Ta3VS10 (Pmm2): finding the right pressure for a target lattice parameter c

This search looks for the pressure that brings the lattice parameter c of Ta3VS10 (Pmm2) to 7.475 Å (tolerance 0.003 Å). Calculations use MACE-MPA-0 in MACE. The available settings are limited to 0, 1, 2, 3 and 4 GPa, and the answer must be sought among these.

First run at 1 GPa: 7.503 Å. The value so far is too high. Since pressure usually shortens the lattice parameters, the next run uses 2 GPa, which gives 7.488 Å. From a straight line through the two latest results, the target should be near 2.9 GPa. At 3 GPa, the closest option, the result is 7.475 Å. That is within the tolerance, so the search stops here after three runs.